There are 14 crystals of space group Cm that contain antimony. We need one with a longitudinal speed of sound of 3.99 km/s within 0.10 km/s. Each candidate is run separately with MACE-MPA-0 in MACE 0.3.16. Known mean atomic mass for all candidates:

| candidate | mean atomic mass (u) |
|---|---|
| GaIn3Sb4 | 112.7 |
| AlSbP2 | 52.7 |
| Al2GaInSb4 | 90.7 |
| GaB5Sb3As3 | 59.5 |
| Y2TaSbO8 | 50.7 |
| AlGa4Sb2As3 | 77.4 |
| AlGa2SbN2 | 52.7 |
| In3SbAs2 | 102.7 |
| NbAl2SbO8 | 33.1 |
| Al6SbN5 | 29.5 |
| Al2Ga4SbAs2P3 | 58.1 |
| TaNb3Sb2As2 | 106.6 |
| Al3In3Bi2SbAs3 | 99.2 |
| In5Sb2P3 | 91.1 |

Earlier results for crystals of space group Cm that contain antimony show that a higher mean atomic mass mostly goes with a lower longitudinal speed of sound. This guides the choice.

NbAl2SbO8 is calculated first and gives 7.64 km/s. Too high, so we look for a higher mean atomic mass. GaIn3Sb4 has 112.7 u. It gives 3.55 km/s. A linear estimate puts the target at about 104.1 u in mean atomic mass. The nearest candidate left is In3SbAs2, with 102.7 u. Result: 3.62 km/s. Linear estimate from the last two results: mean atomic mass near 49.8 u. Closest remaining candidate: Y2TaSbO8, at 50.7 u. Result: 5.75 km/s. The last two results, on a straight line, point to a mean atomic mass of about 93.7 u. In5Sb2P3 (91.1 u) is nearest and gives 4.02 km/s. That matches the target of 3.99 km/s. This is the crystal sought.